The aim was to find the shear strain ε_xy at which the energy above the undeformed crystal of Ir (fcc) reached 3.2 meV/atom, within 0.8 meV/atom. Calculations with r2SCAN in the unnamed code were used. Runs were possible only at +0.29, +0.57, +0.86, +1.14, +1.43, +1.71 and +2 %.

The first run, at +1.14 %, gave 6.4 meV/atom. The last value came out too high. As the energy rises as the crystal is deformed further, the appropriate side was clear, and +0.57 % produced 1.6 meV/atom. The target lay between the results at +0.57 % and +1.14 %, so the next run was at +0.86 %, between them. It gave 3.6 meV/atom. The result fell inside the tolerance, so no further runs were made. The search took three runs.

The table below records every run from this study in the order it was carried out.

| strain (%) | energy above the undeformed crystal (meV/atom) |
|---|---|
| 1.14 | 6.4 |
| 0.57 | 1.6 |
| 0.86 | 3.6 |